The thickness of a film with (010) faces at which AlAu (P2_1/m) reaches the wanted surface energy

Our aim was to tune the thickness of a film with (010) faces until the surface energy of AlAu (P2_1/m) came within 0.007 J/m² of 1.011 J/m². All runs were done in ABINIT with PBE. Only the settings 3.5, 5.2, 7 and 8.7 Å were possible for the runs.

The run at 5.2 Å comes out at 0.952 J/m². This is lower than we want, and we need a second point to see which way to go. At 8.7 Å we get 1.010 J/m². This meets the target of 1.011 J/m² within the tolerance, which ends the search.